Using r2SCAN in GPAW 26.7.0, we search for the pressure that brings the lattice parameter a of Ag (bcc) to 3.24 Å, accepting any result within 0.01 Å. We can run the calculation at 0, 2.5, 5, 7.5 and 10 GPa, but not at settings between these values.

The search begins at 0 GPa, with a result of 3.27 Å. Our current value was too high. Physics helps here: pressure usually shortens the lattice parameters. That fixes the side of the next setting, 5 GPa, and the run there gave 3.22 Å.

Drawing a straight line through the last two results puts the target at roughly 3.0 GPa. The next run was therefore at 2.5 GPa, the nearest available setting, and gives 3.24 Å. This result is inside the tolerance, so the search is complete.